The question is which of 10 crystals that contain scandium has a maximum zone-centre phonon frequency without LO shift of 569 cm⁻¹, to within 10 cm⁻¹. The maximum zone-centre phonon frequency without LO shift is calculated for one candidate at a time with the unnamed code at the r2SCAN+D3(BJ)-ATM level.

The mean nearest-neighbour distance of every candidate is already known from previous calculations. The values are as follows.

| candidate | structure | mean nearest-neighbour distance (Å) |
|---|---|---|
| ScAlO3 | R3c | 1.91 |
| ScNbO4 | P-4m2 | 2.00 |
| Sr2ScNbO6 | Fm-3m | 2.16 |
| ScBN2 | R-3m | 1.98 |
| ScAuO2 | P6_3/mmc | 2.06 |
| Sc4InN5 | I4/m | 2.20 |
| LaScAl2O6 | P4/mmm | 1.98 |
| Sc4AlN5 | C2/m | 2.17 |
| ScInO3 | R3c | 2.07 |
| Sc3InN4 | Pmm2 | 2.13 |

The choice is guided by earlier results for crystals that contain scandium, in which the maximum zone-centre phonon frequency without LO shift is mostly lower where the mean nearest-neighbour distance is larger.

The first candidate is Sr2ScNbO6, whose maximum zone-centre phonon frequency without LO shift comes out at 868 cm⁻¹. This is too high, so a crystal with a larger mean nearest-neighbour distance is taken next: Sc4InN5, whose mean nearest-neighbour distance is 2.20 Å. It gives 566 cm⁻¹. As the value lies within the tolerance of the target, this crystal is the one sought, found after two runs.